# Finding a target effective electron mass among crystals that contain oxygen

We look among 10 crystals that contain oxygen for one with an effective electron mass of 0.230 mₑ, within 0.030 mₑ. The effective electron mass is calculated with PBEsol+D3 in SIESTA, one candidate after another. The crystal structures used here had been relaxed beforehand with PBE.

Earlier calculations provide the minimum direct gap of every candidate. These values are collected in the following table.

```
candidate	structure	minimum direct gap (eV)
CaCO3	Pnma	4.579
MgAl4CdO8	F-43m	3.428
Zn4SiGeO8	I-4	2.306
AlGa3O6	Cm	2.334
MgGa4CdO8	F-43m	2.087
LiBiO3	R-3c	0.456
SrCO3	Pnma	4.520
BaCO3	Pnma	4.274
MgZn3Cd2O6	C222	0.568
Si3Ge2O10	C2	4.567
```

We know from earlier results that, within crystals that contain oxygen, a larger minimum direct gap usually comes with a larger effective electron mass, and we let this guide the choice.

1. Starting with MgAl4CdO8, we obtain an effective electron mass of 0.333 mₑ.
2. This is too high, so the next candidate should have a smaller minimum direct gap. We take AlGa3O6, with a minimum direct gap of 2.334 eV, and obtain 0.254 mₑ.

This is close enough to the target of 0.230 mₑ, so this is the crystal we set out to find.